Finding a target minimum direct gap in crystals that contain indium

Which of 9 crystals that contain indium has a minimum direct gap of 2.13 eV, within 0.10 eV? We calculate the minimum direct gap one candidate at a time with DD-RSH-CAM in VASP. The relaxed structures come from r2SCAN.

We already have the mean atomic mass for each crystal, listed below.

```json
[
  {"candidate": "InPbAsSe (R3m)", "mean atomic mass (u)": 119},
  {"candidate": "Al2In3Sb5 (I-4m2)", "mean atomic mass (u)": 101},
  {"candidate": "Al3InP4 (I-42m)", "mean atomic mass (u)": 40},
  {"candidate": "Al3InAs4 (I-42m)", "mean atomic mass (u)": 62},
  {"candidate": "InGaZnO4 (R3m)", "mean atomic mass (u)": 45},
  {"candidate": "InBN2 (P-4m2)", "mean atomic mass (u)": 38},
  {"candidate": "MgGaInO4 (R3m)", "mean atomic mass (u)": 39},
  {"candidate": "Al5InP6 (C222)", "mean atomic mass (u)": 36},
  {"candidate": "Al3InSb4 (I-42m)", "mean atomic mass (u)": 85}
]
```

In crystals that contain indium, a smaller minimum direct gap mostly goes with a higher mean atomic mass, according to earlier results. This guides the search.

First candidate: Al3InSb4, with 1.48 eV.

That falls short. A lower mean atomic mass should help, so we take Al3InAs4 with 62 u. It yields 2.10 eV.

This crystal fits, and the search is done after two runs.